For AlB2 (P6/mmm), the share of Al replaced by Ta giving a density of 6.59 g/cm³, to within 0.50 g/cm³, was sought through a series of calculations with PBEsol in Quantum ESPRESSO 7.5. The runs were restricted to the following settings: 0, 33.3, 66.7 and 100 %.

The first run, at 100 %, gave 12.42 g/cm³. At the outermost setting, the first run had returned a value above the target. The search continued on the one remaining side with 33.3 %, which gave 6.36 g/cm³. This was within the tolerance, and the search ended.